At which share of Ge replaced by Sn does the shear modulus of SiGe (Pmma) reach 54 GPa, within 1 GPa? Calculations with PBE in the unnamed plane-wave code can answer this. Runs were possible at a fixed set of settings only. These were 0, 25, 50, 75 and 100 %.

We start at 50 %. The result is 43 GPa.

This falls short of the target. A single run cannot show the trend, so we test 100 %. It gives 34 GPa.

That step went the wrong way. So we try 0 %, on the other side. It gives 55 GPa.

The target is reached, and the search ends after three runs.

To hit 54 GPa exactly, the setting would be roughly 4.2 %, judging by interpolation between the runs.

For reference, the table shows each run from the search above, in the order they were made.

```
share replaced (%)  shear modulus (GPa)
50                                   43
100                                  34
0                                    55
```